For AlNiCu (Imma), we want a change in volume per atom of -1.0 % (within 0.1 %) and ask which pressure gives it. Calculations with rVV10 in the unnamed plane-wave code were used to find out. The calculations could be done at 1.5, 3, 4.5 and 6 GPa only.

The first run, at 3 GPa, gives -2.0 %. This is too low, and one run cannot tell us which way to go, so we tried 6 GPa next. It gives -3.8 %. From a straight line through the last two runs we expect the target at about 1.3 GPa. The nearest setting is 1.5 GPa, giving -1.0 %. That does it. 1.5 GPa gives -1.0 %, and we reached the target of -1.0 % in three runs.